Search over pressure for a target density in Sn4Se3S5 (Cm)

At which pressure does the density of Sn4Se3S5 (Cm) come to 5.602 g/cm³, within 0.020 g/cm³? Calculations with MACE-MPA-0+D3(BJ) in MACE give the answer. Calculations are available only at the following settings: 0, 1, 2 and 4 GPa.

At 0 GPa, the first run gives 5.150 g/cm³. At this point the result is too low. It is known that pressure raises the density. The search therefore continues with 2 GPa, and the value becomes 5.420 g/cm³. A linear estimate from the last two runs puts the target near 3.3 GPa. We use the closest available setting, 4 GPa, and get 5.611 g/cm³. That is close enough to the target of 5.602 g/cm³, and the search ends after three runs.